Out of 12 crystals of space group Imm2, which has a maximum zone-centre phonon frequency without LO shift of 547.02 cm⁻¹, within 20.00 cm⁻¹? I computed candidates one after another with PET-OMat-S in UPET 0.3.1. The volume per atom of every candidate is already known from previous calculations:

```
candidate,volume per atom (Å³)
Ga2SbAs2P,26.310
ZrNb2Cr2N5,10.458
TiTaVN3,9.835
AlGa4SbAs4,24.943
AlGa2Sb2N,22.318
NbSi2Ge2C,17.935
Al2In3Sb3P2,29.725
Ga4InSb2As3,27.410
Al2InSbAs2,27.501
TaCo2Ru2W,13.816
GdZn2AgPt2,17.577
VWN2,9.506
```

Going by past results for crystals of space group Imm2, those with a larger volume per atom mostly show a lower maximum zone-centre phonon frequency without LO shift, and the candidate is chosen accordingly.

I started with TiTaVN3. Its maximum zone-centre phonon frequency without LO shift comes out as 607.75 cm⁻¹.

Above the target. A larger volume per atom is tried with TaCo2Ru2W (13.816 Å³), which gives 351.04 cm⁻¹.

A linear estimate from the last two points gives a volume per atom of about 10.777 Å³. ZrNb2Cr2N5 (10.458 Å³) is nearest and gives 567.81 cm⁻¹.

The search stops here with no candidate found. Both the data so far and the guiding rule point to a volume per atom between 10.458 Å³ and 13.816 Å³. No untried crystal has one in that range. The closest after three runs was the value for ZrNb2Cr2N5, 567.81 cm⁻¹.